**Adjusting uniaxial strain along z to reach a specified pressure in Cu3N (Pm-3m)**

The aim is to find the uniaxial strain along z at which Cu3N (Pm-3m) has a pressure of 1.9 GPa, within 0.2 GPa. Each run is an LDA calculation in the unnamed code. Only the settings -3, -2.4, -1.8, -1.2 and −0.6 % are available for runs.

Run 1, at −1.8 %: 2.9 GPa.

Stretching a crystal lowers the pressure in it. With the value too high, −1.2 % is the next setting, and it yields 1.9 GPa. That meets the target of 1.9 GPa. Search complete.